At which biaxial strain in the (001) plane does the mean nearest-neighbour distance of In5Ni2AuPd2 (Pm) reach 2.664 Å, within 0.002 Å? Calculations with PBEsol in VASP 6.6.1 are used to answer this question. Within this study, a crystal can be computed at -2, -1, 0, +1 and +2 % only.

At -2 %, the starting point, the calculation returns 2.622 Å. It is well established that stretching a crystal usually moves its atoms apart. As the current result was too low, the setting -1 % was the sensible next choice, and it returned 2.639 Å. The change was in the right sense but too small, and the search proceeds further, to 0 %, where the result is 2.653 Å. A straight line through the last two runs reaches the target at about +0.8 %. The nearest available setting is +1 %, which gives 2.663 Å. With this result inside the tolerance, the search is complete after four runs.